This search looks for the biaxial strain in the (001) plane that brings the minimum direct gap of AlSb (zinc blende) to 2.83 eV (tolerance 0.03 eV). Calculations use PBE0@PBE in GPAW 26.7.0. Before these calculations, all structures had been relaxed with PBEsol. The available settings are limited to -0.8, 0, +0.8 and +1.6 %, and the answer must be sought among these.

We started at -0.8 % and got 2.92 eV. Since the first run already used an extreme setting and its value was too high, the search can only move one way. 0 % is next and gives 2.88 eV. Going by a linear estimate, about +1.00 %. The nearest setting is +0.8 %, giving 2.75 eV. No setting hits the target. 0 % and +0.8 % are neighbours and their results bracket 2.83 eV, yet both miss the tolerance. Best of the two is 0 % with 2.88 eV. Interpolating linearly, the target would be reached at about +0.31 %.